This section looks for the pressure at which the mean nearest-neighbour distance of ScPb2PS6 (Fm-3m) is 2.44 Å, within 0.01 Å. All runs use PBEsol in GPAW. The accessible settings are limited to 0, 2, 4 and 8 GPa, and no intermediate values can be run.

The first run, at 0 GPa, gives 2.46 Å. It is known that pressure usually brings the atoms closer together. With the current value too high, the search moves to 2 GPa, and the run returns 2.44 Å. That result lies within the tolerance, so the search stops here after two runs.